Strain along a shortest lattice vector under uniaxial stress required for a target ionisation energy in BN (single layer)

The question considered is which strain along a shortest lattice vector under uniaxial stress brings the ionisation energy of BN (single layer) to 6.006 eV, with a tolerance of 0.005 eV. It is answered by r2SCAN calculations in the unnamed code. The search is restricted to the computed settings, namely -2.4, -1.2, 0, +1.2 and +2.4 %.

The search begins at +1.2 %, where the result is 6.058 eV. This is above the target. Since one run does not show which direction to take, a second run is made at -1.2 %, giving 6.019 eV. On a straight line through the last two results, the target lies at approximately -2.0 %. At -2.4 %, the closest available setting, the value is 5.992 eV. The closest result, 6.019 eV, was obtained with -1.2 %, but it is not within the tolerance. Neither is the result of the neighbouring setting. The two settings, -2.4 % and -1.2 %, give values on either side of 6.006 eV, and a linear estimate places the target at approximately -1.8 %.

All of the runs described in this section appear in the table below, ordered as they were performed.

| strain (%) | ionisation energy (eV) |
|---|---|
| 1.2 | 6.058 |
| -1.2 | 6.019 |
| -2.4 | 5.992 |